The question is simple: for which pressure does the density of In2NiCu2Ag3 (R3m) come to 10.006 g/cm³, within a margin of 0.060 g/cm³? Calculations with r2SCAN in VASP supply the answer. Only certain settings are open to the calculations here, namely 0, 5, 10, 15 and 20 GPa.

Starting at 0 GPa, we obtain 9.598 g/cm³.

At this point the value is too low. It is well established that pressure raises the density, so 5 GPa is the sensible next step. It gives 9.988 g/cm³. That lies within the tolerance, and no further runs are needed.